Objective: find the share of As replaced by P at which the Debye temperature of GaAs (zinc blende) reaches 394.32 K within 6.00 K. Each run is a PBE+D3(BJ) calculation in SIESTA 5.4.2. Runs are available only at the following settings: 0, 25, 50, 75 and 100 %.

First run: setting 50 %, result 372.13 K. Since the value falls short of the target and a single point gives no slope, a run at 25 % follows. Result: 354.86 K.

A straight line through the last two runs reaches the target at about 82 %. The nearest available setting is 75 %, which gives 390.31 K. This meets the target within the tolerance, which concludes the search.